Finding the share of In replaced by V that gives In2O3 (R-3c) the wanted density

We're searching for the share of In replaced by V that gives In2O3 (R-3c) a density of 4.7 g/cm³, plus or minus 0.1 g/cm³, by running MACE-MPA-0 in MACE 0.3.16 at several settings. We can only run the calculation at a fixed set of settings, namely 0, 25, 50, 75 and 100 %.

The first run, at 75 %, gives 5.4 g/cm³. We're above the target, and from one run we can't see which way to go. The next run, at 100 %, gives 4.7 g/cm³. That meets the target of 4.7 g/cm³ within the tolerance. The search took two runs in total.